Which of these 10 crystals that contain silver has a formation energy of 0.1250 eV/atom, to within 0.0100 eV/atom? To find out, we calculate the formation energy for one candidate at a time, using PET-OMAD-S in UPET. The table below lists the volume per atom of each candidate, known from earlier calculations.

\begin{tabular}{lr}
\hline
candidate & volume per atom (Å³) \\
\hline
AgAuS (Pnma) & 19.91 \\
Al5Ag3 (P4/mmm) & 16.25 \\
AgPtMo6 (Pm-3) & 15.31 \\
Ag3AuPb3Sb (Pmm2) & 23.32 \\
GaAg6Sb (Pmm2) & 17.52 \\
Li3LaAg4 (Im-3m) & 19.77 \\
AgPtBi2 (P-3m1) & 23.82 \\
CsKAgBiI2Br4 (I-4m2) & 37.11 \\
NaAg2SbTe4 (I-42m) & 34.29 \\
AgCSN (R3m) & 21.66 \\
\hline
\end{tabular}

Let us use what is already known about crystals that contain silver. For these crystals, earlier results show that a larger volume per atom mostly comes with a lower formation energy, and this helps us decide which candidate to try.

To begin, we calculate Li3LaAg4 and obtain a formation energy of -0.0237 eV/atom. Since the value is too low, a crystal with a smaller volume per atom is chosen next. This is Al5Ag3, with 16.25 Å³, and it gives -0.0163 eV/atom. Too low. So the next pick has a smaller volume per atom. AgPtMo6, with 15.31 Å³, gives 0.1199 eV/atom. This falls within the tolerance, so the search is complete after three runs, and this crystal is our answer.